# Finding the strain along [0001] under uniaxial stress that gives ZnS (wurtzite) a chosen volume per atom

We want the strain along [0001] under uniaxial stress at which ZnS (wurtzite) has a volume per atom of 19.840 Å³, within 0.008 Å³. To find it, runs are made with Stillinger-Weber in LAMMPS. A run may be requested at 0, +0.75, +1.5 and +2.25 %, but not at any other setting.

The first run, at 0 %, gives 19.749 Å³.

The value so far is too low. Since stretching a crystal usually gives it more volume, the next setting to try is +0.75 %, which gives 19.794 Å³.

The last two points, joined by a straight line, reach the target at about +1.52 %. The closest available setting, +1.5 %, gives 19.844 Å³.

Since this is close enough to 19.840 Å³, the search ends at this point.